Calculations with r2SCAN, performed in the unnamed code, are used to determine the pressure at which Au5Sn (R32) attains a lattice parameter a of 4.941 Å, to within 0.009 Å. The set of settings at which calculations were possible is limited to 0, 5, 10, 15 and 20 GPa.

Calculated at 0 GPa, the value is 5.130 Å. The search has so far produced a value that is too high. As pressure usually shortens the lattice parameters, the next run is made at 5 GPa, which returns 5.070 Å. A linear estimate from the last two runs places the target near 15.8 GPa. The closest setting that can be used is 15 GPa, and there the value is 4.978 Å. A straight line through the last two results reaches the target at about 19.0 GPa. The nearest available setting is 20 GPa, which gives 4.941 Å. This lies within the tolerance around the target of 4.941 Å, and the search ends after four runs.